Here I determine, with r2SCAN calculations in the unnamed code, the biaxial strain in the (0001) plane at which CuSn (NiAs type) has an in-plane stress of 2.5 GPa within 0.4 GPa. The available settings are -2.4, -1.2, +1.2 and +2.4 %, and I have no runs between them.

I start at -1.2 %, which gives -2.4 GPa.

Because more stretching needs more tensile stress and the current value is too low, the next setting to try is +1.2 %. It gives 2.2 GPa. The target is met at +1.2 %, with 2.2 GPa, after two runs.